The refractive index of crystals that contain magnesium: looking for a match

Among 15 crystals that contain magnesium, we are looking for one whose refractive index is 1.77, to within 0.03. Each candidate is calculated in turn with PBE in VASP 6.6.1.

Earlier calculations give us a starting point: the band gap of each candidate, shown in the table below.

```
candidate,structure,band gap (eV)
MgZn2GeO4,P3m1,1.0
MgZnSiO4,Imma,3.0
MgBe3O4,Cm,5.5
Mg3TeSeS,P3m1,1.5
NaMgF3,cubic perovskite,5.9
MgSe,P6_3mc,2.5
MgZnTe2,P-4m2,1.5
SrMgI4,R-3m,1.8
Mg5Te2SeS2,I-4m2,1.9
Mg2GeO4,P-3m1,3.3
MgZn3S4,Pmm2,2.3
Mg3ZnO4,Imm2,2.4
MgCdTe2,P-4m2,1.4
SrMgTi2O6,I4mm,2.5
Mg2SnO4,Pbam,2.7
```

We can use what earlier results tell us about crystals that contain magnesium. In these, the ones with a larger band gap mostly have a lower refractive index, and this steers the search.

Our first calculation is for MgCdTe2, with a result of 2.62.

The result is above the target. We therefore move to a larger band gap and try MgBe3O4 (5.5 eV), which gives 1.76.

So this crystal is the one we were searching for, and we can stop here.